For Li2TaNbO6 (R-3), the pressure is varied until the calculated lattice parameter c equals 13.685 Å within 0.009 Å. All runs use PBE in VASP 6.6.1. Only the following settings can be evaluated: 0, 2, 4 and 8 GPa.

A first calculation at 0 GPa yields 13.852 Å. The value so far is too high. Since pressure usually shortens the lattice parameters, the next run uses 4 GPa, which gives 13.760 Å. Drawing a straight line through the two most recent results gives an estimate of about 7.3 GPa. At 8 GPa, the nearest setting available, the value is 13.680 Å. The result is close enough to the target, and the search stops after three runs.